The question here is at which biaxial strain in the (001) plane the band gap of Zn2Te3O8 (C2/c) reaches 3.797 eV, within 0.009 eV. We answer it with calculations using LAK in VASP. The atomic positions and cell shapes were taken from a prior relaxation with PBEsol. Calculations are available only at the following settings: 0, +1, +2 and +3 %.

Starting at +1 %, we obtain 3.898 eV. The result is above the target. A single run does not tell us the direction, so a second one follows at +2 %, giving 3.946 eV. That moved away from the target, so we turn around and try 0 %, which gives 3.793 eV. With this result the target of 3.797 eV is met, and the search ends.

For reference, all of these runs are collected in the following table, in the order they were carried out.

| strain (%) | band gap (eV) |
|---|---|
| 1 | 3.898 |
| 2 | 3.946 |
| 0 | 3.793 |